# The biaxial strain in the (0001) plane at which CaNi4O8 (R-3m) attains a given volume per atom

Calculations with CHGNet 0.3.0 in the chgnet package serve to find the biaxial strain in the (0001) plane at which the volume per atom of CaNi4O8 (R-3m) equals 11.6 Å³ within 0.1 Å³. Runs could be performed at -3.6, -2.4, -1.2 and 0 % and at no other settings.

The search starts at -2.4 %, which gives 11.8 Å³.

It is known that stretching a crystal usually gives it more volume. As the current value is too high, the next run uses -3.6 % and gives 11.6 Å³. The search thus ends after two runs, the target of 11.6 Å³ being met within the tolerance.